The task is to find, among 12 crystals that contain aluminium, a crystal whose volume per atom is 16.12 Å³ within 0.50 Å³. Each candidate is calculated in turn with CHGNet 0.3.0, using the chgnet package.

The known mean atomic masses of the candidates are these.

| candidate | structure | mean atomic mass (u) |
|---|---|---|
| AlBN2 | P3m1 | 16 |
| MgAl | Pmma | 26 |
| AlGaCu2O4 | Pnnm | 36 |
| Al7GaN8 | Cm | 23 |
| Al2AsP | P-4m2 | 40 |
| AlCoAgO3 | Imm2 | 40 |
| TiAl3 | I4/mmm | 32 |
| NaLaTaAlO6 | F-43m | 47 |
| NbAlO4 | P-42_1m | 31 |
| Ti5Al2C3 | R-3m | 33 |
| Al12SbAs9P2 | Pm | 49 |
| AlTlH4 | I4/mcm | 39 |

In earlier results for crystals that contain aluminium, those with a higher mean atomic mass have mostly had a larger volume per atom, so we choose candidates with this in mind.

We begin with AlBN2, and its volume per atom is found to be 8.21 Å³. The result is below the target. The next candidate should have a higher mean atomic mass, and TiAl3, at 32 u, gives 15.96 Å³. With this result we have found the crystal sought, and the search ends.